# The share of Cl replaced by Br at which NbCl4 (C2/m) reaches the wanted lattice parameter c

You wanted to know what share of Cl replaced by Br brings the lattice parameter c of NbCl4 (C2/m) to 8.633 Å, give or take 0.020 Å. I ran r2SCAN+D3(BJ)-ATM calculations in the unnamed code to find out. The set-up only allows runs at 0, 37.5, 62.5, 87.5 and 100 %, so I can't check any intermediate values.

A first calculation at 87.5 % came out at 8.708 Å. Since the result is above the target and one run says nothing about the direction, I ran a second calculation at 62.5 %, which came to 8.644 Å. That falls within the tolerance, so no further runs were needed.